We searched 11 crystals of space group Fm-3m for one with a minimum direct gap of 7.577 eV (within 0.300 eV). Candidates were calculated one after another with PBEsol in FLEUR MaX-R8.1. The structures used here had been relaxed beforehand with r2SCAN. The candidates and their already known mean atomic masses were as follows.

```
candidate  mean atomic mass (u)
Cs2PtCl6                  74.84
Li2PtH6                   23.89
Rb2TeCl6                  56.80
Na2PtI6                  111.38
Rb2SnBr6                  85.45
K2SiF6                    24.47
K2PtCl6                   54.00
NaPF6                     20.99
Rb2PtCl6                  64.30
Cs2TeI6                  128.31
Ba2ScTaO6                 59.66
```

Among crystals of space group Fm-3m, a higher mean atomic mass had mostly gone with a smaller minimum direct gap in earlier results, and we chose candidates accordingly.

1. A first calculation for K2PtCl6 gave 1.657 eV.
2. Too low. The next candidate, NaPF6, had a lower mean atomic mass of 20.99 u and came out at 7.477 eV.

That matched the target of 7.577 eV, and no further crystals were checked.